Among 12 crystals that contain cadmium, one with a Debye temperature of 344.0 K, within 7.0 K, was sought. Each candidate was calculated in turn with MACE-MPA-0 in MACE 0.3.16.

Values of the mean nearest-neighbour distance from earlier calculations are given below for all candidates.

```
candidate,mean nearest-neighbour distance (Å)
ZnCdGe2O6 (R3),1.9492
Mg2ZnCdS2O2 (Pm),2.1344
Zn3CdTe2Se2 (Pm),2.5714
Eu3LuCd2Hg2 (P-4m2),3.3032
MgZn4Cd3O8 (Pm),2.0437
MgCd2Se2S (P2_1),2.5506
MgCd4O5 (R3m),2.1521
AlCdS2Cl (P2/m),2.4678
CdFeCo2 (P4/mmm),2.5290
ZnCdO2 (P-4m2),2.0676
Mg4ZnCdAs4 (Pm),2.6510
CdBi2O6 (Pmn2_1),2.1581
```

The candidates were ordered using earlier results for crystals that contain cadmium: in those, a larger mean nearest-neighbour distance mostly meant a lower Debye temperature.

1. The calculation for ZnCdGe2O6, taken first, gave 390.2 K.
2. This was too high, so a crystal with a larger mean nearest-neighbour distance came next: CdBi2O6, whose mean nearest-neighbour distance was 2.1581 Å. It gave 327.0 K.
3. A straight line through the last two results put the target at a mean nearest-neighbour distance of about 2.1019 Å. Of the candidates left, Mg2ZnCdS2O2 came nearest, at 2.1344 Å, and gave 342.4 K.

This crystal met the target within the tolerance, so the search ended here.